The question here is which biaxial strain in the (11-20) plane gives Sc2AlGaO6 (P-6m2) a mean nearest-neighbour distance of 1.8985 Å, within 0.0020 Å, and we settled it with PBEsol calculations in VASP. The available runs are restricted to -3.6, -2.4, -1.2 and 0 %, and intermediate settings were not computed.

At 0 %, the starting point, the result is 1.9389 Å. It is known that stretching a crystal usually moves its atoms apart. As the value so far is too high, the search turned to -2.4 %, where the result was 1.9107 Å.

By a linear estimate from the last two results the target lies near -3.4 %, so the next run was at -3.6 %, the closest available, giving 1.8978 Å. The target, 1.8985 Å, is thus reached within the tolerance after three runs, and the search ends.

All of these runs are collected in the following table in the order in which they were carried out.

| strain (%) | mean nearest-neighbour distance (Å) |
|---|---|
| 0 | 1.9389 |
| -2.4 | 1.9107 |
| -3.6 | 1.8978 |